We look for the biaxial strain in its plane at which Sn3Se2S4 (single layer) has an ionisation energy of 6.76 eV, within 0.01 eV, using HSE06@PBE in GPAW. We took the structures as relaxed with r2SCAN and did not relax them again. The set of possible settings is limited to 0, +0.75, +1.5 and +3 %.

Starting at 0 %, we get 6.70 eV. Since the first run already used a setting at the edge of the range and gave too low a value, only one direction is left. The run with +1.5 % gives 6.82 eV.

A straight line through the two latest results hits the target at about +0.75 %. The closest setting is +0.75 %, with a result of 6.76 eV. This meets the target of 6.76 eV within the tolerance, so no further runs are needed. In total the search took three runs.